### Which biaxial strain in the (001) plane gives W3Mo5N8 (Cm) the strain normal to the plane we want?

The task is to find the biaxial strain in the (001) plane at which W3Mo5N8 (Cm) has a strain normal to the plane of −1.3 %, within 0.1 %, using r2SCAN calculations in VASP. The calculations can only be run at a fixed set of settings: -2, -1, +1 and +2 %.

To begin with, a calculation at −1 % yields 0.7 %.

The result so far is too high, and physics points the way: a crystal that is stretched in a plane usually gets thinner across it. Moving accordingly to +1 % gives −0.6 %.

A straight line through the last two runs reaches the target at about +2.1 %. The nearest available setting is +2 %, which gives −1.3 %.

Close enough: the search is complete.